Question: at which shear strain between [001] and [110] does the Fermi velocity of AlRu (CsCl type) reach 6.656 ×10⁵ m/s, within 0.005 ×10⁵ m/s? Calculations with HSE06 in the unnamed code answer it. Calculations can be done at 0, +1.5, +3 and +4.5 % and at no other settings.

First run at 0 %: 6.757 ×10⁵ m/s. Because the first run already sits at the end of the available range and its result is too high, the search continues on the one remaining side with +3 %, which yields 6.708 ×10⁵ m/s. Still short of the target, the search goes further to +4.5 %: 6.653 ×10⁵ m/s. With this result inside the tolerance, the search is complete. Exactly 6.656 ×10⁵ m/s would lie at about +4.42 %, interpolated between runs.